The question here is which of 13 films that contain oxygen has an electron affinity of 6.360 eV, within 0.080 eV. We calculate the electron affinity for one candidate at a time, using PBEsol in VASP.

We start from results that are already available. Earlier calculations give the following values of band gap for the candidates.

```
candidate	crystal structure	film	band gap (eV)
V2CuO6(100)	P-1	6.9 Å	0.43
NbAlO4(010)	Pnc2	11.5 Å	2.97
Li2TiO3(010)	C2/c	4.3 Å	2.24
MgAlInO4(11-20)	R3m	4.9 Å	1.73
AlAgO2(010)	Pna2_1	3.4 Å	1.64
HfWO4(100)	P2_1	9.8 Å	0.31
ZnSi2SnO6(001)	C2/c	7.7 Å	2.84
HfZn2SnO6(010)	P2_1/c	5.4 Å	1.67
LiHC2O2(010)	P-1	4.7 Å	2.75
Ba2LaTaO6(010)	C2/m	12.1 Å	2.49
ZrO2(100)	Pca2_1	13.1 Å	3.57
LiInO2(11-20)	R-3m	7.9 Å	1.44
Ge3Sn2O10(001)	–	7 Å, Sn at the surface	0.17
```

In films that contain oxygen, as earlier results show, the electron affinity mostly decreases as the band gap becomes larger. This served as our guide in the search.

1. Our first candidate, ZrO2(100), gives an electron affinity of 3.714 eV.
2. Since the value is too low, the next choice is V2CuO6(100), with a smaller band gap of 0.43 eV. Its result is 6.311 eV.

That matches the target of 6.360 eV, and the search stops after two runs.